Electron affinity as a selection criterion for sheets that contain sulfur

The aim is to identify which of 12 sheets that contain sulfur has an electron affinity of 4.537 eV within 0.070 eV. Candidates are calculated one after another with r2SCAN+rVV10 in VASP 6.6.1. Prior to these calculations, all structures were relaxed with r2SCAN+D3(BJ).

The band gap of each candidate, known from earlier calculations, is listed below.

| candidate | form | band gap (eV) |
|---|---|---|
| PtSn2S6 | 2 layers | 1.705 |
| ZrHf2TiS8 | single layer | 0.960 |
| SrBiS2F | 2 layers | 0.890 |
| GaS | 3 layers | 2.284 |
| Cu2WS4 | 2 layers | 1.731 |
| ZrSnS4 | 2 layers | 0.560 |
| Zr3Se2S4 | 2 layers | 1.169 |
| InS | 2 layers | 1.845 |
| MoS2 | single layer | 1.781 |
| WSeS | single layer | 1.826 |
| HfSeS | single layer | 1.018 |
| Mo2SeS3 | 2 layers | 1.166 |

Among sheets that contain sulfur, earlier results show that the electron affinity is mostly smaller where the band gap is larger. The candidates are chosen with this in mind.

The first candidate is HfSeS, for which an electron affinity of 5.109 eV is obtained. A larger band gap is sought in the next candidate because the last result lies above the target. This leads to Zr3Se2S4, with 1.169 eV, which gives 5.290 eV. Contrary to expectation, Zr3Se2S4 gives a value further from the target. This indicates that the band gap is not all that counts, and further candidates are considered. A larger band gap is sought in the next candidate because the last result lies above the target. This leads to PtSn2S6, with 1.705 eV, which gives 4.905 eV. A linear estimate from the last two results places the target near a band gap of 2.217 eV. The closest remaining candidate is GaS, at 2.284 eV, which yields 3.696 eV. Drawing a straight line through the last two points, the target should sit near a band gap of 1.881 eV. InS is nearest among those left, with 1.845 eV, and comes out at 4.523 eV. This is within the tolerance around the target of 4.537 eV, so this crystal is the one sought. The search is ended after five runs.